### Pressure as a control on the density of LiZnPS4 (I-4)

We ask at which pressure the density of LiZnPS4 (I-4) reaches 2.573 g/cm³, within 0.007 g/cm³, and answer this with calculations using r2SCAN in the unnamed plane-wave code. Only the settings 0, 0.5, 1 and 2 GPa enter the calculations, so the answer must come from among them.

We begin at 1 GPa and obtain 2.646 g/cm³. The current result is too high, and pressure raises the density. The next run therefore uses 0.5 GPa and yields 2.610 g/cm³.

From the last two runs, a linear estimate gives about −0.01 GPa. The nearest setting we can use is 0 GPa, which yields 2.572 g/cm³. The value now falls within the tolerance, which ends the search after three runs.